**The volume per atom of CdAuPdPt (P2/m) as a function of biaxial strain in the (001) plane**

The study seeks the biaxial strain in the (001) plane at which CdAuPdPt (P2/m) has a volume per atom of 16.79 Å³, within 0.04 Å³. We run PET-OMat-S in UPET to find it. Runs are available at -1.5, 0, +1.5 and +3 % and at no other setting.

The first run, at 0 %, gives 17.05 Å³.

It is known that stretching a crystal usually gives it more volume. As the present result is too high, the search continues with -1.5 % and finds 16.79 Å³. This falls inside the tolerance, and no further run is needed.